This section searches 11 crystals that contain nitrogen for an effective hole mass of 1.331 mₑ, with a tolerance of 0.060 mₑ. The effective hole mass is calculated for each candidate in turn, with PBE in GPAW.

Earlier calculations give the minimum direct gap of each candidate, as listed below.

| candidate | structure | minimum direct gap (eV) |
|---|---|---|
| Al4InBN6 | P3m1 | 1.27 |
| ZrSi5N8 | R-3m | 1.57 |
| Ca2ZnN2 | I4/mmm | 0.99 |
| InBN2 | P-4m2 | 0.72 |
| HfGeSn2N4 | Cm | 1.72 |
| AgPN2 | I-42d | 2.55 |
| Hf2SiN4 | Cc | 2.42 |
| Hf5SnN8 | R-3m | 1.64 |
| InAlN2 | P4/mmm | 2.12 |
| HfSiGe4N8 | C2/m | 0.88 |
| Ti3Si3N8 | P-6 | 2.12 |

For crystals that contain nitrogen, earlier results suggest that the effective hole mass is mostly larger where the minimum direct gap is larger. The choice of candidates follows this trend.

The search starts with Al4InBN6, whose effective hole mass comes out as 0.764 mₑ.

To bring the value up, a crystal with a larger minimum direct gap is chosen: HfGeSn2N4, at 1.72 eV. It gives 0.584 mₑ.

With HfGeSn2N4, the value moved the wrong way despite the rule of thumb, showing that the minimum direct gap alone does not decide the outcome. The search continues from here. To bring the value up, a crystal with a larger minimum direct gap is chosen: AgPN2, at 2.55 eV. It gives 1.362 mₑ.

With this result the target is met, and the search among the crystals is complete.